This section finds, by PBEsol calculations in Quantum ESPRESSO, the share of Te replaced by S at which the longitudinal speed of sound of PbTe (rock salt) comes within 0.030 km/s of 3.656 km/s. Calculations are available only at 0, 25, 50, 75 and 100 %.

An initial calculation at 50 % gives 3.346 km/s. This is too low. The direction of the dependence is not yet known, so a second run is made at 0 %. It gives 3.129 km/s. The last step moved the value away from the target. The next run is therefore on the other side, at 75 %, and gives 3.493 km/s. The last step went in the right direction but not far enough. The next run, at 100 %, gives 3.643 km/s. This meets the target within the tolerance. No further runs were made.

All runs described above are listed below in the order in which they were carried out.

| share replaced (%) | longitudinal speed of sound (km/s) |
|---|---|
| 50 | 3.346 |
| 0 | 3.129 |
| 75 | 3.493 |
| 100 | 3.643 |